At which biaxial strain in the (001) plane does the mean nearest-neighbour distance of PaYO4 (I4_1/amd) come to 2.3500 Å, within 0.0020 Å? I tried to answer this with MACE-MPA-0+D3(BJ) calculations in MACE 0.3.16. The settings available to me were limited to 0, +1.5, +3 and +4.5 %.

At 0 %, the result is 2.3062 Å. So far the value was too low. It is well established that stretching a crystal usually moves its atoms apart, so the next setting to try was +1.5 %, and it gave 2.3206 Å.

By a straight line through the last two points, the target should lie around +4.6 %. At +4.5 %, the nearest setting, the result is 2.3506 Å. That result lies within the tolerance, so three runs were all it took.